The question here is which of 10 crystals of space group P-4m2 has an elastic constant C13 of 57 GPa to within 3 GPa. We calculate the elastic constant C13 candidate by candidate with PBE, using GPAW 26.7.0.

Earlier calculations give the mean nearest-neighbour distance for every candidate, as summarised in the following table.

```
candidate   mean nearest-neighbour distance (Å)
Si3C                                      2.072
GeC3                                      1.731
Si3Sn                                     2.455
AlBAs2                                    2.237
Cd2SeS                                    2.599
YGaN2                                     2.101
ZrHfO4                                    2.077
HgCdSe2                                   2.689
ScZnInC2                                  2.269
AlGaIn2As4                                2.547
```

In earlier results for crystals of space group P-4m2, candidates with a larger mean nearest-neighbour distance mostly had a lower elastic constant C13, so we let the mean nearest-neighbour distance steer the search.

We begin with ScZnInC2, whose elastic constant C13 comes out at 38 GPa. To bring the result up, we pick a crystal with a smaller mean nearest-neighbour distance, namely YGaN2 (2.101 Å), and obtain 114 GPa. Drawing a straight line through the last two points, we expect the target at a mean nearest-neighbour distance of roughly 2.227 Å. AlBAs2, at 2.237 Å, is the nearest of those remaining and gives 56 GPa. This is close enough to 57 GPa to satisfy the tolerance, and we take this crystal as the result.